We look for a volume per atom of 20.647 Å³, to within 0.300 Å³, among 11 crystals of space group P4/mmm that contain oxygen, calculating the candidates one by one with PET-OMat-S in UPET.

For every candidate we already know the mean atomic mass, given in the following table.

```
candidate   mean atomic mass (u)
LaYAl2O6                   37.78
MgPb2TeO6                  66.23
ScTaSn2O6                  55.93
BaPbSO2                    81.72
Sr2TiRuO6                  42.02
SrCaZr2O6                  40.61
NiCuO2                     38.56
ScNbSn2O6                  47.13
Ca2MnHgO4                  49.96
ScVSn2O6                   42.93
Ba3ZrHf2O9                 66.95
```

Among crystals of space group P4/mmm that contain oxygen, a higher mean atomic mass has mostly gone together with a larger volume per atom in earlier results. This helps us decide which candidate to try. The first candidate is NiCuO2, and its volume per atom comes out as 9.467 Å³. To bring the result up, we choose BaPbSO2, whose mean atomic mass is higher at 81.72 u. The calculation gives 20.664 Å³. The value agrees with the target within the tolerance, and the search is complete after two runs.